Finding the biaxial strain in the (0001) plane that gives LaRe3Si2 (P6/mmm) a chosen volume per atom

Task: find the biaxial strain in the (0001) plane that brings the volume per atom of LaRe3Si2 (P6/mmm) to 17.31 Å³. The result may deviate by 0.03 Å³. We compute with PET-OMAD-S in UPET. We can run the calculation at 0, +1, +2 and +3 %, and at no other setting.

At 0 %, the first run yields 16.93 Å³. The value so far is too low. We know that stretching a crystal usually gives it more volume. The next setting is therefore +1 %. It gives 17.13 Å³.

Draw a straight line through the last two points. It meets the target near +1.9 %. At +2 %, the closest setting, we get 17.33 Å³. This matches the target of 17.31 Å³ within the tolerance. The search ends after three runs.